A target ionisation energy among films that contain tin

Here are 11 films that contain tin. We want one whose ionisation energy comes to 7.664 eV, within 0.100 eV. Candidates are calculated one after another with r2SCAN in VASP 6.6.1. The geometries used here were relaxed in advance with PBE. Each candidate's band gap is already known from past calculations. The table gathers them in one place.

```
candidate          crystal structure             film  band gap (eV)
Si2GeSnC2(100)                 I-4m2            3.5 Å          0.278
TiSnO4(010)                     Cmmm           13.4 Å          2.204
Sn2Pb3SeS4(11-20)                R3m            8.5 Å          1.317
Cs2SnI6(111)                   Fm-3m           20.9 Å          0.623
GeSn(11-20)                     R-3m  4.4 Å, H-capped          1.623
SnSe(001)                  rock salt           12.1 Å          0.715
GeSnO4(001)                     P2/c            5.1 Å          3.194
SnSiO4(010)                     Cmmm           13.0 Å          1.851
ZnSnSb2(110)                   I-42d            9.0 Å          0.247
Ge2SnTeSe2(11-20)               P3m1            8.3 Å          0.957
Sn2Sb2Se5(010)                    Cm           11.8 Å          1.129
```

In earlier results for films that contain tin, those with a larger band gap mostly had a higher ionisation energy. This rule shapes which candidate comes next.

We start with Sn2Pb3SeS4(11-20). The calculation gives 4.631 eV. The result falls short. We turn to a crystal with a larger band gap: TiSnO4(010), at 2.204 eV. Its result is 7.659 eV. It lies within the tolerance, so this is the crystal that was sought. The search took two runs.